**Matching a target density among crystals of space group I4mm that contain silicon**

Among 8 crystals of space group I4mm that contain silicon, we look for one with a density of 10.351 g/cm³, within 0.090 g/cm³, calculating each candidate separately with PBEsol in GPAW 26.7.0.

Already available for all candidates is the mean atomic mass, shown in the table.

```
candidate  mean atomic mass (u)
Cu8SiGe3                     63
CoPtRuSi6                    58
NaIrSi3                      60
BaAuSi2Ge                    93
CoNiRuSi6                    43
InPdSi                       83
LuNiPtSi2                    97
CoPdRuSi6                    48
```

The choice here is guided by earlier results for crystals of space group I4mm that contain silicon: a higher mean atomic mass mostly comes with a higher density.

Calculating Cu8SiGe3 first gives a density of 7.872 g/cm³.

The result lies below the target. The next candidate therefore has a higher mean atomic mass: BaAuSi2Ge, at 93 u, which gives 7.324 g/cm³.

Contrary to the rule of thumb, BaAuSi2Ge took the value further from the target. The mean atomic mass is clearly not all that counts, and the search continues. Since the value is too low, we turn to LuNiPtSi2, with a higher mean atomic mass of 97 u. The result is 10.337 g/cm³.

This crystal is the one that was looked for, and the search ends here.